# Which of the crystals of four elements has the wanted density of states near the Fermi level

Which crystal, of 9 crystals of four elements, reaches a density of states near the Fermi level of 0.104 states/eV per atom, within 0.010 states/eV per atom? Candidates are calculated singly with revPBE in PySCF. The crystal structures were relaxed beforehand with PBE.

The mean atomic mass of each candidate is already known:

| candidate | structure | mean atomic mass (u) |
|---|---|---|
| InAgSO | P3m1 | 67.69 |
| Cd2BiAsSe6 | P31m | 98.25 |
| Al3SbAsP3 | Pmm2 | 46.32 |
| AlGaAsN | P3m1 | 46.41 |
| Cd3Pb3B2C2 | P-6m2 | 100.45 |
| Ba2TaRuO6 | Fm-3m | 65.27 |
| Li2TiTeO6 | Pmm2 | 28.53 |
| GaInAsN | P3m1 | 68.37 |
| TaNbAsP | Imm2 | 94.94 |

Earlier results for crystals of four elements show that those with a higher mean atomic mass mostly have a higher density of states near the Fermi level. This guides the choice of candidate.

For TaNbAsP, the first candidate, the density of states near the Fermi level comes out as 0.171 states/eV per atom. Above the target. GaInAsN has a lower mean atomic mass, 68.37 u, and gives 0.111 states/eV per atom. This is the crystal that was looked for, so the search ends.